Among 12 crystals of four elements, one with a shear modulus of 123 GPa, within 4 GPa, was sought by calculating candidates in sequence with UPET and PET-MAD-S 1.6+D3(BJ).

For each candidate, the volume per atom was already available from earlier calculations. These values are as follows.

| candidate | volume per atom (Å³) |
|---|---|
| GaIn3TeSe3 (Pm) | 29.4 |
| TiSn3Se2S6 (Cm) | 23.1 |
| CdHgSeS (P3m1) | 27.0 |
| AlIn2AsP2 (Cm) | 24.4 |
| Si4GePbN8 (F-43m) | 9.4 |
| Bi4Te3SeS2 (Cm) | 30.6 |
| SiSnSe3S (P3m1) | 22.8 |
| Zn2Cd2SeS3 (Pmm2) | 22.7 |
| YSc2InN4 (R3m) | 12.3 |
| Sb4TeSe3S2 (Cm) | 27.2 |
| Zn2CdHgS4 (R3m) | 22.2 |
| Bi4S4BrCl3 (Pm) | 26.2 |

Earlier results for crystals of four elements show that those with a larger volume per atom mostly have a lower shear modulus, and I used this to guide the choice.

I began with CdHgSeS, which gave 15 GPa. To bring the value up, I chose YSc2InN4, whose volume per atom is smaller at 12.3 Å³. Its result was 124 GPa. That places the crystal within the tolerance, and the search among the candidates ended there.